Searching crystals of the CdI2 type for a given lattice parameter a

Question: which of 11 crystals of the CdI2 type has a lattice parameter a of 2.74 Å, within 0.04 Å? The lattice parameter a is calculated with LDA in CP2K, one candidate at a time.

The mean atomic mass of each candidate is already known:

\begin{tabular}{lr}
\hline
candidate & mean atomic mass (u) \\
\hline
TiTe2 & 101 \\
VI2 & 102 \\
SiSe2 & 62 \\
VSe2 & 70 \\
MgBr2 & 61 \\
ZnSe2 & 74 \\
GeSe2 & 77 \\
Al2Ni & 38 \\
VTe2 & 102 \\
CoSi2 & 38 \\
MnCo2 & 58 \\
\hline
\end{tabular}

For crystals of the CdI2 type, a higher mean atomic mass mostly goes with a larger lattice parameter a. We use this to pick the next candidate.

The first candidate is ZnSe2. Its lattice parameter a comes out at 3.75 Å. Since the result is too high, the next candidate has a lower mean atomic mass. This is Al2Ni, with 38 u. Its result: 2.74 Å. That is close enough to 2.74 Å. This crystal is the answer.